### Finding the share of Ga replaced by Al at which HfZn3Ga3 (R-3m) reaches a target transverse speed of sound

To find the share of Ga replaced by Al that brings the transverse speed of sound of HfZn3Ga3 (R-3m) to 2.634 km/s (tolerance 0.040 km/s), we ran a series of HSE06 calculations in the unnamed plane-wave code. Only the settings 0, 33.3, 66.7 and 100 % are accessible in the present set of runs.

The first run, at 33.3 %, gives 2.742 km/s.

A second run at 100 %, made because the first value was too high and the direction not yet known, yields 3.046 km/s.

A straight line through the last two runs reaches the target at about 10 %. The nearest available setting, 0 %, gives 2.558 km/s.

No setting reached the target of 2.634 km/s. The neighbouring settings 0 % and 33.3 % bracket it, but neither result lies within the tolerance. The closest is 0 %, with 2.558 km/s, and linear interpolation between the two results places the target at about 14 %.